**K (bcc): the pressure required for a given volume per atom**

For K (bcc), the pressure was sought at which the volume per atom equals 48.542 Å³, within 1.000 Å³. The answer was obtained from PBEsol calculations in the unnamed code. Only 0, 1, 2 and 3 GPa are available as settings for these runs.

A value of 71.003 Å³ was obtained from the first run, at 0 GPa. Because the result so far was too high and pressure lowers the volume per atom, 1 GPa was chosen next. It gave 58.781 Å³. The last two runs, joined by a straight line, reach the target at about 1.8 GPa. The run at 2 GPa, the nearest available setting, gave 52.376 Å³. By a linear estimate through the last two runs, about 2.6 GPa would be needed. At 3 GPa, the nearest setting available, 48.111 Å³ was obtained. This lies within the tolerance, and the search was stopped after four runs.